Among 12 films that contain oxygen, which one reaches an electron affinity of 2.864 eV, within 0.090 eV? Candidates are calculated one by one with TPSS in VASP. All calculations start from structures already relaxed with PBE. From earlier calculations, the band gap of each candidate is already known:

```
candidate       crystal structure                    film  band gap (eV)
ZrO2(001)                I4_1/amd                  16.2 Å            3.2
HfSiO4(10-10)              P6_3mc                   5.1 Å            4.7
Zr2TiO6(010)                    –  8 Å, Ti at the surface            2.5
V2Cd2O7(110)                 C2/m                  11.1 Å            2.7
HfGeN2O(010)                   Cc                  12.5 Å            2.0
MgO(10-10)               wurtzite                   5.7 Å            3.1
TiZnO3(0001)                  R-3                   4.7 Å            3.0
Hf2Sn3O10(110)                  –  7 Å, Hf at the surface            1.9
LaNbO4(001)                I4_1/a                   8.8 Å            4.0
Al2O3(100)                   C2/m                  17.4 Å            4.3
ZnO(110)              zinc blende                   9.8 Å            1.2
SiO2(110)                  C222_1                  13.2 Å            1.8
```

Earlier results for films that contain oxygen show that those with a larger band gap mostly have a smaller electron affinity, which helps guide the choice. A first run on Al2O3(100) yields 2.516 eV. With the last result too low, LaNbO4(001) follows (band gap 4.0 eV, which is smaller), and it gives 2.931 eV. It falls within the tolerance, so the crystal has been found.